# Which of the crystals that contain oxygen has the wanted volume per atom?

The task is to find which of 14 crystals that contain oxygen has a volume per atom of 15.8 Å³, within 0.2 Å³. For this, the volume per atom of one candidate after another is calculated with SevenNet-0, using SevenNet 0.13.0.

The table below gives the known mean atomic mass of all candidates.

```
candidate   structure  mean atomic mass (u)
YAl3O6             R3                    27
MgZnO2          I-42d                    30
SrZrO3           P4mm                    45
NaLiMgGeO4         Cm                    24
Ca3InO          Pm-3m                    50
Zn2Al3InO8         Cm                    32
Ca3Ru2O7       I4/mmm                    36
LuScAlGaO6         R3                    41
LaYO3            R-3c                    55
Mg2Ag2CO          R3m                    49
MgHgO2           R-3m                    64
BaSrTi2O6      P4/mmm                    42
Ca3AsPO8          R3m                    27
LuYO3           P-3m1                    62
```

For crystals that contain oxygen, the mean atomic mass and the volume per atom have mostly risen together in earlier results: a higher mean atomic mass went with a larger volume per atom. The next candidate is chosen on this basis.

First, Ca3Ru2O7 is calculated, and a value of 12.7 Å³ is found.

The result lies below the target. For this reason Mg2Ag2CO is taken next, as its mean atomic mass is higher (49 u). A value of 15.8 Å³ is obtained.

The target, 15.8 Å³, is met within the tolerance, so the search ends with this crystal after two runs.